Sought here is a crystal among 11 crystals that contain cobalt with a formation energy of -0.180 eV/atom, within 0.030 eV/atom. Values come from SevenNet-0 in SevenNet, one candidate at a time.

Listed below: the known mean atomic mass of all candidates.

| candidate | structure | mean atomic mass (u) |
|---|---|---|
| Mn2Co3Pt | Cmmm | 80 |
| CoSi | P2_13 | 44 |
| CoNi2Mo | Pmmm | 68 |
| Co2Rh | P-3m1 | 74 |
| ZrCoBC | P4/nmm | 43 |
| CoNi2Pt | P2/m | 93 |
| NbCo3 | P6_3/mmc | 67 |
| TiNb2Al5Co4 | Pm | 50 |
| TaNbCo3Ru3 | P-4m2 | 94 |
| CoNi2Pd | I4/mmm | 71 |
| HfCo2Si2 | I4/mmm | 71 |

Among crystals that contain cobalt, earlier results show that a higher mean atomic mass mostly goes with a higher formation energy, and the choice follows this.

1. First up: Mn2Co3Pt, with a formation energy of -0.007 eV/atom.
2. With the value too high, CoNi2Pd is tried next for its lower mean atomic mass of 71 u. Result: 0.090 eV/atom.
3. Against expectation, CoNi2Pd lands further from the target. Clearly mean atomic mass alone does not decide, and the search continues. Since the result exceeds the target, TiNb2Al5Co4 follows, with a lower mean atomic mass of 50 u, and yields -0.388 eV/atom.
4. With the value too low, NbCo3 is tried next for its higher mean atomic mass of 67 u. Result: -0.169 eV/atom.

That matches the target of -0.180 eV/atom, so this is the crystal the search was looking for. Total: four runs.